**Screening films that contain gallium for a wanted value of ionisation energy**

Problem: which of 13 films that contain gallium has an ionisation energy of 5.12 eV, within 0.03 eV? I calculate the ionisation energy with LDA in GPAW 26.7.0, one candidate at a time. I took the crystal structures from earlier relaxations with r2SCAN.

From earlier calculations, the candidates have the following band gaps.

```
candidate           crystal structure    film  band gap (eV)
Ga4InP5(010)                       Cm   7.8 Å           1.20
Ga2BSbAs2(11-20)                 P3m1   9.7 Å           0.58
Al2Ga2AsP3(010)                    Cm   9.8 Å           0.91
Ga5As4P(100)                     Imm2   6.0 Å           0.28
AlGa4As5(010)                      Cm   8.1 Å           1.05
GaIn2SbAs2(010)                  Imm2  12.9 Å           0.47
AlGa2SbAs2(11-20)                P3m1   8.2 Å           0.87
AlGaSbAs(11-20)                   R3m   8.3 Å           0.89
Ga2AsN(11-20)                     R3m   3.6 Å           1.97
AlGa2P3(100)                       C2   5.8 Å           0.48
Ga2O3(0001)                      R-3c   9.0 Å           2.83
Li3AlGa2Se3S3(010)                 Cm  16.5 Å           1.06
Al2GaB3N6(10-10)                 P31m  12.8 Å           2.58
```

I choose using a trend from earlier results for films that contain gallium: where the band gap is larger, the ionisation energy is mostly higher as well.

The first candidate is Li3AlGa2Se3S3(010). Its ionisation energy is 5.64 eV.

The result is above the target. Next I try GaIn2SbAs2(010), whose band gap is smaller (0.47 eV), and obtain 4.68 eV.

A straight line through the last two results puts the target at a band gap of about 0.74 eV. Of the crystals left, AlGa2SbAs2(11-20) comes nearest (0.87 eV), and it gives 5.12 eV.

That matches the target of 5.12 eV within the tolerance, so I stop here.